The aim was to identify which of 9 crystals that contain zinc had a formation energy of -0.366 eV/atom within 0.040 eV/atom. Candidates were calculated one after the other with PBEsol in VASP.

Earlier calculations had provided the mean nearest-neighbour distance for every candidate, as summarised in the following table.

```
candidate      structure  mean nearest-neighbour distance (Å)
Zn2Cd2TeSeS2        Fmm2                               2.4529
ZnSnSbAs      I2_12_12_1                               2.5549
ZnCr4CoO8          F-43m                               1.9667
MgZnHgTe3           C222                               2.7184
Zn5HgTe5Se          P3m1                               2.6039
ZnSnTe2            P-4m2                               2.7555
MgZn2Se3            Imm2                               2.4615
ZnSnO2                Pm                               2.0076
ZnSn2SeS2           Imm2                               2.4682
```

For crystals that contain zinc, earlier results indicated that the formation energy was mostly higher when the mean nearest-neighbour distance was larger. The choice of candidates followed this trend.

1. The calculation for ZnSnTe2, the first candidate, yielded -0.102 eV/atom.
2. The value lay above the target, and the search moved to a smaller mean nearest-neighbour distance. The candidate Zn5HgTe5Se, with a mean nearest-neighbour distance of 2.6039 Å, gave -0.364 eV/atom.

The search among crystals ended here, as this candidate matched the target within the tolerance.